Which of the crystals of space group C2 reaches the wanted effective electron mass

The question here is which of 14 crystals of space group C2 has an effective electron mass of 1.753 mₑ, within 0.070 mₑ. The effective electron mass is calculated for one candidate at a time with PBE in VASP.

The following table gives the band gap of the candidates, taken from calculations made earlier.

| candidate | band gap (eV) |
|---|---|
| SiSn2CO8 | 2.43 |
| CdSi2PbO7 | 1.09 |
| ScAlSi2O7 | 4.55 |
| AlIn7As2P6 | 0.45 |
| Al7InAs2P6 | 1.59 |
| Mg2SiSnN4 | 2.08 |
| Li2AlInW4O16 | 2.91 |
| LuInSi2O7 | 3.34 |
| Si4Ge3CO16 | 4.28 |
| Al2Ga4As3P2N | 0.48 |
| Na6TeSCl2 | 2.08 |
| Au2BiAsO8 | 1.07 |
| Na4SiCO6 | 2.85 |
| Zn2GeP2Br2 | 0.63 |

In earlier results for crystals of space group C2, crystals whose band gap is larger mostly have an effective electron mass that is larger, which serves as a guide for the selection.

Starting the search, Si4Ge3CO16 is calculated first and gives 0.594 mₑ.

The result falls short of the target, so the search moves to ScAlSi2O7, whose band gap of 4.55 eV is larger. It gives 1.774 mₑ.

This crystal is therefore the one the search was looking for, and the search ends after two runs.